The question was which of 8 crystals that contain gallium comes to a transverse speed of sound of 3.124 km/s, within 0.100 km/s. I calculated the transverse speed of sound one candidate at a time with HSE06 in the unnamed code.

Below is a table of the candidates with their mean atomic mass, known in advance.

| candidate | structure | mean atomic mass (u) |
|---|---|---|
| GaNi5P | P4/mmm | 56.31 |
| Mg2GaAgSe4 | I-42m | 67.76 |
| Al4GaN5 | R-3m | 24.77 |
| Y3GaO | Pm-3m | 70.49 |
| Al4GaCo5 | P4/mmm | 47.23 |
| GaIn4N5 | R-3m | 59.90 |
| Ga2CuAgTe3Se | P1 | 96.58 |
| ZnGaCuS3 | Cm | 49.14 |

In earlier results for crystals that contain gallium, the ones with a higher mean atomic mass mostly have a lower transverse speed of sound, so I picked candidates with that in mind.

The first candidate was Al4GaCo5, with a transverse speed of sound of 4.544 km/s.

This was too high, which called for a higher mean atomic mass. I chose Mg2GaAgSe4 at 67.76 u, and the result was 2.035 km/s.

On a straight line through the previous two points the target falls at a mean atomic mass of about 58.85 u. Taking the nearest candidate left, GaIn4N5 (59.90 u), gave 3.454 km/s.

The short answer is that we did not find it. Everything we have computed points to a mean atomic mass between 59.90 u and 67.76 u, and the rule guiding the search says the same, yet no remaining candidate sits in that interval. Across all three runs, the result that came closest was that of GaIn4N5, with 3.454 km/s.